The aim is to find the biaxial strain in the (001) plane at which the volume per atom of CoNiSi4 (C2/m) reaches 12.53 Å³, within 0.02 Å³. This is determined with PBEsol calculations in VASP. Runs are available at -2.4, -1.6, -0.8 and 0 % and at no intermediate or further settings.

The first run, at 0 %, gives 12.64 Å³. So far the result is too high. From physics, stretching a crystal usually gives it more volume. Accordingly, -1.6 % was run next, and it gave 12.44 Å³. A linear estimate from the last two results gives about -0.88 %. The closest setting that can be used is -0.8 %, and it gives 12.54 Å³. This is sufficiently close to the target of 12.53 Å³, so the search ends after three runs.